## Si3GeC4 (Pmm2): reaching a set volume per atom by adjusting pressure

I am looking for the pressure at which the volume per atom of Si3GeC4 (Pmm2) comes to 10.67 Å³ (within 0.02 Å³), using LDA in CP2K 2026.2. I have set up calculations at 0, 1, 2 and 4 GPa only. Settings between these values are not possible.

I started at 0 GPa, which gives 10.82 Å³. The value so far was too high. Since pressure lowers the volume per atom, I moved to 1 GPa, on the side this points to, and obtained 10.74 Å³. The linear estimate from the last two runs is about 1.9 GPa. At 2 GPa, the nearest setting I can use, the result is 10.66 Å³. Since this is within the tolerance, no further runs were needed.

Below is the full list of my runs up to this point, given in the order I ran them.

| pressure (GPa) | volume per atom (Å³) |
|---|---|
| 0 | 10.82 |
| 1 | 10.74 |
| 2 | 10.66 |